# Search of crystals that contain aluminium for a set value of volume per atom

Among 14 crystals that contain aluminium, one with a volume per atom of 14.0 Å³ is wanted, to within 0.5 Å³. The volume per atom is obtained for each candidate in turn with r2SCAN+rVV10, using VASP.

Known values of mean atomic mass for the candidates are as follows.

```
candidate        structure  mean atomic mass (u)
Al2GaAs2P             P3m1                    51
AlPSe3                 R-3                    59
Al6AsN5                R32                    26
K2Al2Sb2O7           P-3m1                    38
Al2Cu         antifluorite                    39
ZrTiAl6               I4mm                    38
AlGaIn2Sb4           P-42m                   102
Nb2Al3Pt          P6_3/mmc                    77
NaAlSi              P4/nmm                    26
Y3Al3NiPd2             P-6                    69
Al2GaInSb2P2            Cm                    68
Ti2AlN            P6_3/mmc                    34
TiNbAl2             P4/mmm                    49
GaAlN2               P-4m2                    31
```

Earlier results for crystals that contain aluminium show that those with a higher mean atomic mass mostly have a larger volume per atom. This trend, which holds for crystals that contain aluminium, guides the choice of candidates.

Beginning with Al2GaInSb2P2, the result is 25.6 Å³. Too high, so the search moves to a lower mean atomic mass. Al6AsN5, at 26 u, yields 14.2 Å³. Being within the tolerance, this crystal satisfies the search, and no further candidates are examined.